Which of the crystals of space group P-6m2 has the wanted elastic constant C44

Among 11 crystals of space group P-6m2, I looked for one with an elastic constant C44 of 116 GPa to within 5 GPa, running PET-MAD-S 1.6 in UPET 0.3.1 on one candidate after the other. The mean nearest-neighbour distance of each candidate is already known from earlier calculations:

| candidate | mean nearest-neighbour distance (Å) |
|---|---|
| ScCu2IN2 | 2.168 |
| ZrHfN2 | 2.269 |
| ScTaP2 | 2.560 |
| TaW2N3 | 2.189 |
| Rb4PBr | 3.383 |
| V2W3N5 | 2.130 |
| GaIr2Sb | 2.609 |
| Zr2TiNbN4 | 2.210 |
| Tl3Br2Cl | 3.290 |
| BaLiSb | 3.082 |
| NbVRuC | 2.234 |

For crystals of space group P-6m2, earlier results link a larger mean nearest-neighbour distance to a lower elastic constant C44 in most cases. This is used to pick the next candidate.

The search begins with BaLiSb, which gives 16 GPa.

That is too low, so the next pick has a smaller mean nearest-neighbour distance: ZrHfN2, with 2.269 Å. It gives 148 GPa.

Drawing a straight line through the last two results gives a mean nearest-neighbour distance of roughly 2.466 Å. The closest remaining match is ScTaP2 at 2.560 Å, with a result of 107 GPa.

After three runs, the search ends without a match. Going by the results so far and the rule that guided the search, the crystal we want should have a mean nearest-neighbour distance between 2.269 Å and 2.560 Å, but none of the untried candidates falls in that window. The closest result was that of ScTaP2, at 107 GPa.